### Search for a target shear modulus among crystals that contain gallium

The search covers 10 crystals that contain gallium, with the goal of a shear modulus of 90 GPa to within 2 GPa. Candidates are calculated one by one with PBE as implemented in VASP.

Earlier calculations give the formation energy of each candidate, as listed in the following table.

| candidate | structure | formation energy (eV/atom) |
|---|---|---|
| Sc2GaInO6 | R3 | -2.57 |
| GaAlSb2 | Pmn2_1 | -0.16 |
| Ga2CO | P3m1 | -0.46 |
| AlGa2In2P5 | R3m | -0.35 |
| AlGa4InAs6 | C222 | -0.34 |
| Sc2GaInN4 | P-42m | -0.85 |
| AlGaCoRu | P4mm | -0.45 |
| AlGaInN3 | Pmm2 | -0.55 |
| Sr2GaSbO6 | P4/mmm | -2.17 |
| AlGa3Sb4 | P-4m2 | -0.16 |

The choice is guided by earlier results for crystals that contain gallium, in which a higher formation energy was mostly accompanied by a lower shear modulus. Starting with GaAlSb2, the search obtains a shear modulus of 29 GPa. Because the last result is too low, the search moves to a crystal with a lower formation energy, namely Sr2GaSbO6 (-2.17 eV/atom). The result is 91 GPa. Since this result is within the tolerance of the target value, the search among the candidates is complete.